Problem: find a crystal among 13 crystals of two elements with a maximum zone-centre phonon frequency without LO shift of 619 cm⁻¹, within 20 cm⁻¹. Method: calculate the maximum zone-centre phonon frequency without LO shift with PBE in GPAW 26.7.0, candidate by candidate.

The mean atomic mass of every candidate is already known and is listed below.

\begin{tabular}{lr}
\hline
candidate & mean atomic mass (u) \\
\hline
Cu2Pt (P-3m1) & 107 \\
Cu2Ir (CdI2 type) & 106 \\
ScH2 (fluorite) & 16 \\
FePd (P4/mmm) & 81 \\
CaGe2 (CdI2 type) & 62 \\
ZnTe (zinc blende) & 96 \\
AlAg (Pmmn) & 67 \\
GeSe2 (I-42d) & 77 \\
SiGe3 (Cmcm) & 61 \\
In2S3 (R-3c) & 65 \\
Ag2Hg (P6/mmm) & 139 \\
NbMo (Cmmm) & 94 \\
CoN (zinc blende) & 36 \\
\hline
\end{tabular}

In crystals of two elements, as earlier results show, the maximum zone-centre phonon frequency without LO shift is mostly lower where the mean atomic mass is higher. This points to which candidate to take.

We begin with CaGe2. Its maximum zone-centre phonon frequency without LO shift comes out as 222 cm⁻¹.

Since the value is too low, we choose ScH2, whose mean atomic mass is lower, at 16 u. Its result is 1192 cm⁻¹.

From a straight line through the two latest results, we expect the target near a mean atomic mass of 43 u. The nearest remaining candidate is CoN, with 36 u, which gives 620 cm⁻¹.

The search is therefore complete after three runs, and this crystal is the answer.